Controlling the volume per atom of SiGe7 (Cm) through the strain along [100] under uniaxial stress

We searched for the strain along [100] under uniaxial stress that brought the volume per atom of SiGe7 (Cm) to 22.79 Å³, within 0.02 Å³, using PBEsol calculations performed with GPAW. The grid of settings comprised 0, +0.75, +1.5 and +2.25 % only.

The first run, at +2.25 %, gave 22.90 Å³. Because stretching a crystal usually gives it more volume, and the result up to that point was too high, +0.75 % was chosen next. It gave 22.67 Å³. A straight line through the last two runs reached the target at about +1.53 %. The nearest available setting was +1.5 %, which gave 22.79 Å³. With this result inside the tolerance, the search ended.